At which pressure does the mean nearest-neighbour distance of SbTe3 (R3m) come to 3.06 Å, within 0.01 Å? This was determined from PBEsol calculations performed in VASP 6.6.1. Runs are available at 0, 2, 4 and 8 GPa and at no other settings.

We began at 0 GPa, which yielded 3.09 Å. The current result was too high, and given that pressure usually brings the atoms closer together, the appropriate next setting was 2 GPa. This run returned 3.06 Å. With 3.06 Å at 2 GPa, the target was met. In total, two runs were required.